In this exercise, the biaxial strain in the (001) plane is varied until the maximum zone-centre phonon frequency without LO shift of Sr2Ti2Sb2OF2 (I4/mmm) equals 445.5 cm⁻¹ within 4.0 cm⁻¹. The values are calculated with PET-OMat-S using UPET 0.3.1. Runs may be carried out at 0, +0.75, +1.5 and +2.25 %, and at no other settings.

We begin at +2.25 %, which yields 387.9 cm⁻¹. The first run was placed at one end of the range of settings, and its result came out too low. Only settings on one side are left to try, so the search moves to +1.5 %, which gives 416.6 cm⁻¹.

From a linear estimate based on the last two runs, the target should be reached at about +0.74 %. The run at +0.75 %, the nearest possible setting, gives 444.2 cm⁻¹. The result therefore meets the target within the tolerance. In total, three runs were needed.